This section identifies which of 8 crystals that contain zirconium reaches a transverse speed of sound of 3.9 km/s to within 0.1 km/s. Each candidate is calculated in turn with SevenNet-l3i5 in SevenNet.

For each candidate, the volume per atom from earlier calculations is given below.

| candidate | structure | volume per atom (Å³) |
|---|---|---|
| ZrMoN2 | P-6 | 11.868 |
| ZrO2 | Pca2_1 | 11.812 |
| La2ZrPbO6 | R-3 | 16.969 |
| BaSrZrTiO6 | F-43m | 13.839 |
| SrZr2SnO6 | Pmm2 | 15.058 |
| Zr7P4O8 | P-1 | 16.293 |
| ZrHfCN | P3m1 | 12.599 |
| ZrFeP | P-62m | 14.217 |

For crystals that contain zirconium, earlier results indicate that the transverse speed of sound is mostly lower where the volume per atom is larger. This trend guides the search.

We start with ZrHfCN, which gives 3.5 km/s.

To raise the result, we select ZrO2, with a smaller volume per atom of 11.812 Å³. Its value is 3.9 km/s.

With a result matching 3.9 km/s, this crystal is the one sought, identified after two runs.